The task is to find the pressure that brings the change in volume per atom of BaSrZr2O6 (P4/mmm) to -0.8 %, within 0.1 %. Each run is a calculation with r2SCAN in GPAW 26.7.0. The allowed settings are 1.5, 3, 4.5 and 6 GPa, and no others.

Step 1: run at 4.5 GPa. The value is -2.6 %. We are below the target. To find the direction, we make a second run at 1.5 GPa. It yields -0.9 %. This is within the tolerance. The search ends here.